Target: a density of states near the Fermi level of 1.014 states/eV per atom within 0.030 states/eV per atom, among 14 films with (100) faces. Each candidate is calculated in turn with PBE in Quantum ESPRESSO. The mean nearest-neighbour distance of each candidate is known from earlier calculations:

\begin{tabular}{lrrr}
\hline
candidate & crystal structure & film & mean nearest-neighbour distance (Å) \\
\hline
TiMo5(100) & P2/m & 8.3 Å & 2.59 \\
Pt3Ge2(100) & Cmcm & 5.3 Å & 2.53 \\
WSi2(100) & I4/mmm & 8.1 Å & 2.56 \\
Zr4CoAu(100) & I422 & 6.7 Å & 2.61 \\
In2BiSb(100) & – & 10 Å, Sb at the surface & 3.11 \\
ZrBrCl(100) & P4/nmm & 4.6 Å & 2.52 \\
Hf3NbN4(100) & C2/m & 15.5 Å & 2.18 \\
Ti2NbN3(100) & C2/m & 12.9 Å & 2.07 \\
ZrVSi(100) & P4/nmm & 9.2 Å & 2.58 \\
La2CuO4(100) & I4/mmm & 10.0 Å & 2.16 \\
Ti4O5(100) & I4/m & 10.0 Å & 2.00 \\
Co2Pt5Mo3(100) & – & 11 Å, Co at the surface & 2.65 \\
Pt2SiGe(100) & Pmma & 7.5 Å & 2.47 \\
TaPtWSi2Ge(100) & – & 8 Å, Pt at the surface & 2.64 \\
\hline
\end{tabular}

The choice is guided by earlier results for films with (100) faces: where the mean nearest-neighbour distance is larger, the density of states near the Fermi level is mostly higher as well.

For Co2Pt5Mo3(100), the first candidate, the density of states near the Fermi level is 1.061 states/eV per atom. The result is too high, so Zr4CoAu(100) follows, with a smaller mean nearest-neighbour distance of 2.61 Å. It yields 1.286 states/eV per atom. With Zr4CoAu(100), the result moves away from the target despite its mean nearest-neighbour distance. The search proceeds. Since the value is too high, the search moves to a smaller mean nearest-neighbour distance: Pt2SiGe(100) (2.47 Å), giving 0.303 states/eV per atom. A straight line through the last two results puts the target at a mean nearest-neighbour distance of about 2.57 Å. Of those left, WSi2(100) comes nearest (2.56 Å) and gives 0.583 states/eV per atom. The result is too low, so TiMo5(100) follows, with a larger mean nearest-neighbour distance of 2.59 Å. It yields 0.993 states/eV per atom. This crystal meets the target 1.014 states/eV per atom within the tolerance and ends the search after five runs.